### Screening crystals that contain strontium for a target formation energy

Among 14 crystals that contain strontium, the aim is to find a crystal with a formation energy of -2.5512 eV/atom, within 0.1000 eV/atom. Each candidate is calculated in turn, using r2SCAN in VASP. For each candidate, the mean nearest-neighbour distance is known from previous calculations. The values are as follows.

```
candidate              mean nearest-neighbour distance (Å)
SrCrInO4 (I4mm)                                      2.024
BaSrGe6 (Fm-3m)                                      3.214
Sr2TeSe (R-3m)                                       3.215
SrSnS3 (P6_3mc)                                      2.635
SrPtSi3 (I4mm)                                       2.594
Sr4La (R-3m)                                         4.107
Ba2SrZr2SnO9 (Cmmm)                                  2.236
SrCaNb2O6 (P4/mmm)                                   2.168
Ba3SrNb2O9 (P6_3/mmc)                                2.158
Sr3Zr3In2C2 (P-4m2)                                  2.595
SrHfFe2O6 (R3)                                       2.012
Na4SrCO (P-6m2)                                      2.402
Sr3ZnO4 (Cmmm)                                       2.372
Ba2SrZr3O9 (P4/mmm)                                  2.259
```

In earlier results for crystals that contain strontium, crystals whose mean nearest-neighbour distance is larger mostly have a formation energy that is higher, which serves as a guide for the selection. Beginning with Ba3SrNb2O9, the workflow obtains a formation energy of -3.2234 eV/atom. The result falls short of the target, so the search moves to Na4SrCO, whose mean nearest-neighbour distance of 2.402 Å is larger. It gives 0.0459 eV/atom. Drawing a straight line through the two most recent results places the target near a mean nearest-neighbour distance of 2.208 Å. The nearest remaining crystal is Ba2SrZr2SnO9, at 2.236 Å, which yields -3.2665 eV/atom. The linear estimate from the last two results is a mean nearest-neighbour distance of about 2.272 Å. Among those left, Ba2SrZr3O9 lies closest (2.259 Å) and gives -3.6338 eV/atom. The result for Ba2SrZr3O9 moved away from the target, against the rule of thumb, which shows that mean nearest-neighbour distance is not all that matters. The search continues. With the last result too low, Sr3ZnO4 is chosen next for its larger mean nearest-neighbour distance of 2.372 Å. Its calculation gives -2.4901 eV/atom. Since the result lies within the tolerance around the target of -2.5512 eV/atom, this crystal is the one sought, and the search is complete.